**Crystals of two elements: screening for a given elastic constant C11**

This page records a search among 12 crystals of two elements for an elastic constant C11 of 299.4 GPa (tolerance 6.0 GPa). Calculations were done one by one with PBE+D3(BJ) in Quantum ESPRESSO.

I collected the formation energy of the candidates from earlier calculations in this table:

| candidate | structure | formation energy (eV/atom) |
|---|---|---|
| InSe | P6_3/mmc | -0.48 |
| InTe | P-6m2 | -0.27 |
| Sb2Te3 | R-3m | -0.12 |
| InN | zinc blende | 0.03 |
| HgS | P3_221 | -0.24 |
| LuS | rock salt | -2.08 |
| InSe | P-6m2 | -0.48 |
| SnS2 | P6_3mc | -0.53 |
| Sb2Se3 | R-3m | -0.27 |
| ZnO | wurtzite | -1.43 |
| SnS2 | CdI2 type | -0.53 |
| SnSe2 | CdI2 type | -0.37 |

Among crystals of two elements, a higher formation energy has mostly gone with a lower elastic constant C11 in earlier results, so I let that guide which candidate to try.

I began with SnSe2 and got 102.3 GPa. Too low. I moved to LuS, whose formation energy is lower at -2.08 eV/atom, and got 297.6 GPa. That is close enough to 299.4 GPa, so the search ends with this crystal.